Using MACE 0.3.16 at the MACE-MPA-0 level, I search 15 cadmium-doped crystals for a change in volume per atom of 4.5 %, with a tolerance of 0.1 %, calculating one candidate at a time.

Earlier calculations give the distance to the site's neighbours for each candidate, as summarised below.

```
candidate  crystal structure                                                              defect  mean distance to neighbours (Å)
In                       bcc                                          Cd-doped, cell of 32 atoms                            3.245
GaIn2AsP2               Imm2                                          Cd-doped, cell of 30 atoms                            2.634
InP                rock salt                                          Cd-doped, cell of 32 atoms                            2.794
MgMnMo2N4              P-3m1                                          Cd-doped, cell of 32 atoms                            2.304
GaIn2P3                 P3m1                                          Cd-doped, cell of 24 atoms                            2.572
GaIn3P4                 Amm2                                          Cd-doped, cell of 32 atoms                            2.570
Sc6In2O                Fm-3m                                          Cd-doped, cell of 36 atoms                            3.185
AlNi               CsCl type                                          Cd-doped, cell of 32 atoms                            2.657
AlGaO3                   R3c                                          Cd-doped, cell of 40 atoms                            2.244
GaF3                    R-3c                                          Cd-doped, cell of 32 atoms                            2.186
MnZn               CsCl type                                          Cd-doped, cell of 32 atoms                            2.708
Al                       hcp                                          Cd-doped, cell of 48 atoms                            2.923
AlMoB                   Cmcm                                          Cd-doped, cell of 30 atoms                            2.525
ScTlS2              P6_3/mmc  Cd-doped, +1% biaxial strain in the (0001) plane, cell of 32 atoms                            2.699
BaIn9Ir2              P6/mmm                                          Cd-doped, cell of 24 atoms                            3.194
```

For cadmium-doped crystals, earlier results indicate that the change in volume per atom is mostly smaller where the distance to the site's neighbours is larger. This guides my choice.

I start with Cd-doped GaIn3P4, whose change in volume per atom comes out as -0.2 %. Since the value is too low, the next candidate should have a smaller distance to the site's neighbours. I take Cd-doped GaF3 (2.186 Å), which yields 4.5 %. This crystal matches the target of 4.5 % within the tolerance, so it is the one I was looking for. The search took two runs.